Tuning the strain normal to the plane of SnSiO4 (P2_1/c) by biaxial strain in the (001) plane

The biaxial strain in the (001) plane is varied until the calculated strain normal to the plane of SnSiO4 (P2_1/c) comes within 0.20 % of -0.93 %. All runs use rigid-ion Morse in LAMMPS. No settings other than -2.4, -1.2, +1.2 and +2.4 % are accessible to calculation.

The search begins at +2.4 %, where the result is -2.06 %. At this stage the result was too low. It is known that a crystal that is stretched in a plane usually gets thinner across it. Accordingly, the search moved to +1.2 %, where the calculated value was -1.06 %. As this is within the tolerance of the target value, no further runs were made. The search required two runs.